For a set of 13 crystals that contain phosphorus, a candidate with a minimum direct gap of 1.01 eV, within 0.07 eV, was sought. The calculations were performed with VASP and TPSS, one candidate at a time. The structures used here were obtained from a preceding relaxation with PBEsol. The mean atomic mass of each candidate, which is already known, is listed in the following table.

| candidate | mean atomic mass (u) |
|---|---|
| GaInAsP (Pmm2) | 73 |
| AlIn2Sb2P (Imm2) | 89 |
| B3PN2 (Cm) | 15 |
| Ga5As3P2 (R3m) | 64 |
| Ag5PS4 (Cmc2_1) | 70 |
| AlBP2 (R3m) | 25 |
| AlGaSbP (Pmm2) | 62 |
| AlGa2In2P5 (Imm2) | 55 |
| Ag5PS4Cl2 (Amm2) | 64 |
| Ga4As3P (Pmm2) | 67 |
| Al5GaP6 (P3m1) | 33 |
| Al3GaP4 (P-43m) | 34 |
| CaTi4P6O24 (R-3) | 23 |

For crystals that contain phosphorus, earlier results indicate that the minimum direct gap is mostly smaller when the mean atomic mass is higher. This relation was applied in selecting the candidates. A value of 3.07 eV was obtained for the first candidate, CaTi4P6O24. A crystal with a higher mean atomic mass was required, since the result was too high. For AlIn2Sb2P, with 89 u, the calculation yielded 0.23 eV. A straight line through the last two results put the target at a mean atomic mass of about 71 u. Of the candidates left, Ag5PS4 came nearest, at 70 u, and gave 0.87 eV. According to a linear estimate, the target corresponded to a mean atomic mass of about 66 u. The next candidate was Ga4As3P (67 u), which gave 0.95 eV. Since this result lies within the tolerance, the search was concluded with this crystal.